Out of 16 crystals that contain germanium, we want the one with a density of 8.2 g/cm³, within 0.2 g/cm³. Calculations use PBE in VASP 6.6.1 and treat one candidate at a time.

The following table gives the known mean atomic mass of each candidate.

| candidate | mean atomic mass (u) |
|---|---|
| Ge3Se2 (R-3m) | 75 |
| GeSb3Te (P4mm) | 113 |
| GeSn2Te4 (C2/m) | 117 |
| Ge2N (Cmmm) | 53 |
| Ge3Sn2 (Pm-3m) | 91 |
| PtSi4Ge (Cmmm) | 63 |
| TlGe (P4/nmm) | 139 |
| Ca2Ge3 (P-3m1) | 60 |
| NiGe (Cmmm) | 66 |
| AuGe7 (Fm-3m) | 88 |
| PtSi4Ge (P-6m2) | 63 |
| Ge2As (P-3m1) | 73 |
| Ge5Sn (P4/mmm) | 80 |
| Mg2GeN3 (Cmc2_1) | 27 |
| Y2Ge (P6/mmm) | 83 |
| PdRuGe3 (cubic perovskite) | 85 |

For crystals that contain germanium, earlier results suggest a simple rule: a higher mean atomic mass usually means a higher density. We let this rule steer the search.

For Ge3Sn2, the first crystal we calculate, the density is 4.9 g/cm³.

As the value falls short of the target, the next candidate is chosen with a higher mean atomic mass. This is TlGe (139 u), which yields 8.1 g/cm³.

This crystal matches the target of 8.2 g/cm³, and the search ends after two runs.